## On finding a specified Young's modulus among crystals of space group Imm2 that contain molybdenum

The question is which of 8 crystals of space group Imm2 that contain molybdenum has a Young's modulus of 104.9 GPa, within 7.0 GPa. The Young's modulus is calculated for one candidate at a time with SevenNet-l3i5 in SevenNet.

For each candidate, the table below gives the volume per atom obtained in previous calculations.

\begin{tabular}{lr}
\hline
candidate & volume per atom (Å³) \\
\hline
W2MoSi4Ge2 & 14.26 \\
MoSnTe2S2 & 28.59 \\
TiMoP2 & 14.86 \\
AlW2Mo2S8 & 18.14 \\
Zr2HfTaMo2 & 19.57 \\
Ti3MoN2 & 12.40 \\
MoSi2C3 & 11.24 \\
ScNbFe2Mo2 & 15.58 \\
\hline
\end{tabular}

Among crystals of space group Imm2 that contain molybdenum, a larger volume per atom has mostly gone with a lower Young's modulus in earlier results, and the choice is made accordingly.

W2MoSi4Ge2 is calculated first and gives 247.5 GPa. The result exceeds the target. The next candidate is therefore Zr2HfTaMo2, whose volume per atom is larger at 19.57 Å³. Its result is 103.3 GPa. This is the crystal that was looked for, and the search stops here.